This search asks which of 11 crystals of space group F-43m reaches a shear modulus of 25.10 GPa, within 0.90 GPa. The shear modulus is computed for a single candidate at each step, with PET-OMAD-S in UPET. Earlier work has given us the volume per atom for all candidates, shown in the following table.

| candidate | volume per atom (Å³) |
|---|---|
| Li2AlPt | 13.44 |
| Li2MgCd | 18.66 |
| Be5Pd | 8.79 |
| Li2InPt | 15.59 |
| TiTaAlW | 15.99 |
| Li2GaIr | 12.94 |
| Li2CuGe | 12.69 |
| Y4MgZnSe8 | 26.75 |
| Li2GaPt | 13.42 |
| Li2InRh | 15.08 |
| MgSc4ZnS8 | 20.62 |

Earlier results for crystals of space group F-43m show that those with a larger volume per atom mostly have a lower shear modulus. We use this to guide the choice.

The search begins with Li2AlPt, which gives 37.82 GPa.

With the result above the target, the next choice is Li2InPt, which has a larger volume per atom of 15.59 Å³. Its result is 20.99 GPa.

A linear estimate from the last two results points to a volume per atom near 15.06 Å³. Among those left, Li2InRh is closest with 15.08 Å³, and its result is 25.35 GPa.

With this result within the tolerance, we have found our crystal after three runs in total.